Finding the biaxial strain in the (001) plane that gives Rb2Se (antifluorite) a target volume per atom

This work finds, by r2SCAN calculations with VASP 6.6.1, the biaxial strain in the (001) plane for which the volume per atom of Rb2Se (antifluorite) equals 43.128 Å³ to within 0.060 Å³. Runs are available at -2.25, -1.5, -0.75 and 0 % and at no intermediate values.

We start at 0 % and obtain 43.509 Å³. At this stage the result is too high. It is known that stretching a crystal usually gives it more volume. The search therefore moves to −1.5 %, which yields 42.726 Å³. From a straight line through the two latest results, the target lies near −0.73 %. We use −0.75 %, the closest setting, and obtain 43.117 Å³. Agreement with the target of 43.128 Å³ is within the tolerance, which concludes the search after three runs.